Using SIESTA 5.4.2 with BLYP+D3(BJ), we searched for the strain along [010] under uniaxial stress that brought the minimum direct gap of Al2O3 (C2/m) to 5.28 eV, within a tolerance of 0.01 eV. The geometries were taken from an earlier relaxation with LDA. Only the settings -1.6, -0.8, 0, +0.8 and +1.6 % were available for the calculations.

We started at 0 % and obtained 5.40 eV. The first value was too high. To find the direction of change, a run at −1.6 % was added, yielding 5.50 eV. A linear estimate from the last two runs placed the target near +1.92 %. The run at +1.6 %, the closest available setting, yielded 5.28 eV. This met the target of 5.28 eV within the tolerance, completing the search after three runs.